Thickness of a film with (010) faces needed for a chosen ionisation energy in Ag2SO4 (Fddd)

The ionisation energy of Ag2SO4 (Fddd) should come to 6.29 eV, give or take 0.01 eV. We vary the thickness of a film with (010) faces and compute the ionisation energy with PBEsol in GPAW 26.7.0. Calculations exist for 5.7, 8.5, 11.3 and 14.2 Å and for no other settings.

A first calculation at 11.3 Å returns 6.10 eV. The value is too low, but the direction is not yet known. A second run at 14.2 Å gives 6.07 eV. Wrong direction. We switch to the other side, at 8.5 Å, and obtain 6.13 eV. Right direction, but too short. We continue to 5.7 Å and get 6.28 eV. The result meets the tolerance. We stop here.